For 10 films with (110) faces, the question is which one reaches an ionisation energy of 5.260 eV within 0.100 eV. One candidate after another is calculated with r2SCAN, using GPAW 26.7.0. Before these calculations, all structures had been relaxed using PBEsol. Each candidate's band gap, from earlier calculations, appears in the table below.

```
candidate,crystal structure,film,band gap (eV)
CsCl(110),CsCl type,17.2 Å,5.288
Ca2ZnN2(110),I4/mmm,10.0 Å,1.249
GaAs(110),zinc blende,8.0 Å,1.285
InCuSe2(110),I-42d,12.2 Å,0.698
YScN2(110),P4/mmm,11.7 Å,0.386
LiCl(110),–,"7 Å, Li at the surface",5.937
GaCuSe2(110),I-42d,9.9 Å,1.333
GaN(110),zinc blende,4.8 Å,1.679
LuNbO4(110),I4_1/amd,7.6 Å,4.095
NaI(110),rock salt,11.3 Å,3.928
```

Previous results show a trend within films with (110) faces: a larger band gap mostly goes with a higher ionisation energy. The search uses this to choose. As a starting point, Ca2ZnN2(110) is calculated, giving an ionisation energy of 3.663 eV. The value is below the target. Moving to a larger band gap, the search turns to NaI(110) (3.928 eV), which gives 5.796 eV. Too high a result leads to GaCuSe2(110), a candidate with a smaller band gap (1.333 eV). The calculation gives 5.335 eV. The result matches the target of 5.260 eV within the tolerance, so this is the crystal that was looked for.